We sought, among 16 point defects in crystals that contain molybdenum, a crystal with a change in volume per atom of 0.42 %, within 0.10 %. The change in volume per atom was calculated for one candidate at a time with r2SCAN+D3(BJ) in VASP 6.6.1. The table below gives the distance to the site's neighbours of each candidate, taken from earlier calculations.

| candidate | crystal structure | defect | mean distance to neighbours (Å) |
|---|---|---|---|
| W2Mo2TeS7 | P3m1 | P-doped, cell of 36 atoms | 2.4099 |
| MoSe2 | P6_3/mmc | Bi-doped, cell of 24 atoms | 2.7419 |
| W3MoTe2Se6 | Pmm2 | Sb-doped, cell of 24 atoms | 2.7528 |
| ZrMoS4 | P-6m2 | Br-doped, cell of 24 atoms | 2.6402 |
| NbMoTeSe3 | P3m1 | As-doped, cell of 24 atoms | 2.5417 |
| ReWMo2S8 | Pmm2 | 6.25% P | 2.4271 |
| Mo4TeSe5S2 | P3m1 | N-doped, cell of 36 atoms | 2.0098 |
| MoSeS | P-6m2 | P-doped, cell of 24 atoms | 2.3764 |
| NbMoSeS3 | P3m1 | P-doped, cell of 24 atoms | 2.4210 |
| WMoS4 | P-6m2 | 6.25% Cl | 2.5279 |
| ReW2MoSe8 | Pmm2 | Cl-doped, cell of 24 atoms | 2.5027 |
| NbW2MoS8 | Cm | 12.5% P | 2.4045 |
| ReMo3S8 | Pmm2 | 6.25% As | 2.5382 |
| Mo2SeS3 | P2_1/m | 8.33% P | 2.4046 |
| Mo2TeS3 | P3m1 | Se-doped, cell of 24 atoms | 2.5136 |
| W3MoS8 | Pmm2 | Fe-doped, cell of 24 atoms | 2.3583 |

For point defects in crystals that contain molybdenum, earlier calculations indicate that the change in volume per atom is mostly larger where the distance to the site's neighbours is larger. This relation informed the order in which candidates were examined.

1. We began with P-doped MoSeS, obtaining a change in volume per atom of -1.22 %.
2. The result is under the target, so we moved to ReMo3S8 with 6.25% As, a crystal with a larger distance to the site's neighbours (2.5382 Å). Its value is 0.66 %.
3. The last two results, connected by a straight line, point to a distance to the site's neighbours of around 2.5175 Å. Of those remaining, Se-doped Mo2TeS3 lies nearest at 2.5136 Å and yields -1.06 %.
4. The value lies below the target. The next candidate, WMoS4 with 6.25% Cl, has a larger distance to the site's neighbours of 2.5279 Å and yields 0.45 %.

This crystal meets the requirement, and no further candidates were examined.